Among 8 crystals that contain calcium, the task is to find one with an effective electron mass of 0.43 mₑ, within 0.01 mₑ. The effective electron mass is calculated with SCAN in GPAW 26.7.0, one candidate at a time. Earlier calculations give the band gap of each candidate, as listed below.

```
candidate,structure,band gap (eV)
CaZn2P2,P-3m1,1.099
CsRbCaZnBr6,F-43m,3.328
SrCaO2,R-3m,3.912
CaTaNO2,P4/mmm,0.781
CaF2,fluorite,7.965
CaC2,I4/mmm,1.650
CaS,rock salt,2.824
Ca3ZnO4,Pm-3m,1.623
```

Among crystals that contain calcium, a larger band gap has mostly gone together with a larger effective electron mass in earlier results, and the search uses this to choose the next candidate. Starting with SrCaO2, the calculated effective electron mass is 0.55 mₑ. That is too high. A candidate with a smaller band gap is needed, so Ca3ZnO4 (1.623 eV) comes next and gives 0.23 mₑ. From the last two results, a straight line reaches the target at a band gap of roughly 3.054 eV. The remaining candidate closest to this is CaS, at 2.824 eV, and it gives 0.43 mₑ. The result lies within the tolerance, which makes this the crystal the search set out to find.